We require the number of layers that brings the ionisation energy of WMoO4 (Cm) to 6.544 eV (tolerance 0.020 eV). Runs were made with VASP 6.6.1 at the PBE+D3(BJ) level. Calculations can only be run at the following settings: 1, 2, 3 and 5 layers.

A first calculation at 3 layers yields 6.278 eV.
That is too low. To establish the direction, a second run at 5 layers was made, giving 6.224 eV.
Wrong direction: the next run was therefore at 2 layers, on the opposite side, and gives 6.349 eV.
The last step went the right way but not far enough, so the next run was at 1 layer. It gives 6.540 eV.
The value falls within tolerance, which concludes the search after four runs.